Searching crystals that contain scandium for a chosen formation energy

Which of 12 crystals that contain scandium has a formation energy of -1.04 eV/atom, within 0.09 eV/atom? The formation energy is calculated with PBEsol in VASP 6.6.1, one candidate at a time. The mean nearest-neighbour distance of every candidate is known from previous calculations. Here they are.

| candidate | mean nearest-neighbour distance (Å) |
|---|---|
| ScTaO4 (P-4m2) | 2.02 |
| Sc3AlIn2N6 (P31m) | 2.02 |
| Sc2GeSnSb2S8 (C222) | 2.59 |
| Mg2ScTaO6 (Pmm2) | 1.91 |
| Sc2GaPt8Sb (R3m) | 2.70 |
| ScGa2InO6 (R3) | 1.97 |
| Sc6InBiN8 (C2/m) | 2.22 |
| ScBiO3 (Cm) | 2.12 |
| ScZnGaO4 (R3m) | 1.96 |
| Sc2CdAuGe2 (Pmm2) | 2.69 |
| YScGaN3 (Cmmm) | 2.16 |
| Sc2Al3Ga (R-3m) | 2.79 |

Earlier results for crystals that contain scandium show a pattern. Those with a larger mean nearest-neighbour distance mostly have a higher formation energy. That helps steer the search.

The first calculation is for Mg2ScTaO6. It yields -2.75 eV/atom. This is below the target. A candidate with a larger mean nearest-neighbour distance should help, and Sc2CdAuGe2 has one, at 2.69 Å. Its result is -0.54 eV/atom. Following a straight line through the last two points leads to a mean nearest-neighbour distance of about 2.51 Å. Among the remaining crystals, Sc2GeSnSb2S8 is closest, at 2.59 Å. It yields -0.80 eV/atom. That is too high, so the next candidate should have a smaller mean nearest-neighbour distance. The choice is Sc6InBiN8, whose mean nearest-neighbour distance is 2.22 Å. It gives -1.37 eV/atom. The search ends here without a match. Judging by the results so far and the rule that guided the search, the wanted crystal should have a mean nearest-neighbour distance between 2.22 Å and 2.59 Å. None of the untried candidates falls in that range. The closest result came from Sc2GeSnSb2S8, with -0.80 eV/atom.